**Search for a target maximum atomic spin moment among crystals that contain palladium**

We looked for a maximum atomic spin moment of 1.79 μB, within 0.10 μB, among 11 crystals that contain palladium. One candidate at a time was calculated with PBE in VASP 6.6.1.

The density of states near the Fermi level of each candidate is known from earlier calculations and is listed below.

```
candidate  structure  DOS within 0.2 eV of the Fermi level (states/eV per atom)
Co4Pd           Cmcm                                                      0.876
Fe3PdN         Pm-3m                                                      0.841
FeCo2Pd         P4mm                                                      0.864
ScCoPd          Imma                                                      0.867
Ni3Pd           Pmmn                                                      2.045
TiCo2Pd         P4mm                                                      1.153
MnPdGe         P-62m                                                      0.317
Mn2Co3Pd3      P-4m2                                                      1.085
Ni2PdPt         P4mm                                                      1.386
Mn5Pd3Pt2       P2/m                                                      0.412
FePdRh2         P4mm                                                      1.412
```

The search is guided by a trend seen in earlier results for crystals that contain palladium. In these, a higher density of states near the Fermi level is mostly accompanied by a smaller maximum atomic spin moment.

The first candidate was Ni3Pd, with a maximum atomic spin moment of 0.71 μB.

The last result fell short of the target. We therefore moved to a lower density of states near the Fermi level and calculated Ni2PdPt (1.386 states/eV per atom), obtaining 0.77 μB.

To raise the result, the next candidate needed a lower density of states near the Fermi level. Co4Pd, with 0.876 states/eV per atom, gave 1.79 μB.

It is therefore the crystal that was looked for. The search required three runs.